Target: a minimum direct gap of 9.3 eV for KBe2BO3F2 (R32), within 0.1 eV, set by pressure. Runs use HSE06@PBE in GPAW 26.7.0. Geometries come from a prior relaxation with PBEsol. Settings other than 0, 5, 10, 15 and 20 GPa are not available.

The first run, at 0 GPa, gives 8.0 eV.
Since the first run, at an extreme setting, came out too low, only the settings on one side remain. Setting 10 GPa follows and gives 10.2 eV.
By a straight line through the last two results, the target lies at about 5.9 GPa. Run at the nearest setting, 5 GPa: 9.3 eV.
This meets the target within the tolerance, and no further runs are needed.